Target: a density of 8.478 g/cm³ ± 0.020 g/cm³ for PbSe (rock salt). The setting varied is biaxial strain in the (110) plane, and each run is a PET-OMAD-S calculation in UPET. The available settings are limited to -2.4, -1.2, 0, +1.2 and +2.4 %.

A first calculation at 0 % returns 8.355 g/cm³. The current value is too low, and stretching a crystal usually lowers its density. The search therefore continued with -2.4 %, which produced 8.592 g/cm³. A straight line through the last two runs reaches the target at about -1.2 %. The nearest available setting is -1.2 %, which gives 8.472 g/cm³. As this is close enough to the target of 8.478 g/cm³, no further runs were needed.